Search for the biaxial strain in the (100) plane that brings the in-plane stress of YSc2AlN4 (C2/m) to 3.42 GPa, within 0.80 GPa. The values are calculated with PET-OMat-S in UPET. The calculations can be done at -2, -1, +1 and +2 % and at no other setting.

A first calculation at -1 % yields -4.24 GPa.
Because more stretching needs more tensile stress and the current value is too low, the next setting to try is +1 %. This yields 3.90 GPa.
The result is close enough to the target 3.42 GPa. No further run is needed.